**Searching films with (001) faces for a given electron affinity**

I wanted one of 11 films with (001) faces with an electron affinity of 5.4 eV, within 0.2 eV. The candidates were calculated one by one with r2SCAN in VASP 6.6.1. For the geometries, I used structures that had already been relaxed with PBEsol, a different method.

The table below lists the band gap of each candidate, as known from earlier calculations.

```
candidate,crystal structure,film,band gap (eV)
MgTa2O6(001),P4_2/mnm,18.4 Å,3.16
HfO2(001),rutile,11.2 Å,4.07
Ca3Mo3Se4O8(001),–,"8 Å, Se at the surface",1.16
KF(001),rock salt,10.6 Å,6.06
BaCl2(001),Pnma,14.0 Å,5.78
CaO(001),rock salt,7.2 Å,3.34
Na3Ag2Cl5(001),–,"14 Å, Ag at the surface",2.27
AlN(001),rock salt,8.1 Å,3.81
Na4SnS4(001),P-42_1c,13.9 Å,2.59
PbS(001),rock salt,8.9 Å,1.18
GeSnO4(001),P-42_1m,18.3 Å,0.56
```

For films with (001) faces, earlier results suggest that those with a larger band gap mostly have a smaller electron affinity. That helps narrow down which candidate to try.

Starting with HfO2(001), the calculated electron affinity is 1.7 eV. Since the result is below the target, I picked a crystal with a smaller band gap, GeSnO4(001) with 0.56 eV, and got 5.5 eV. It's within the tolerance, so this is the one. Total: two runs.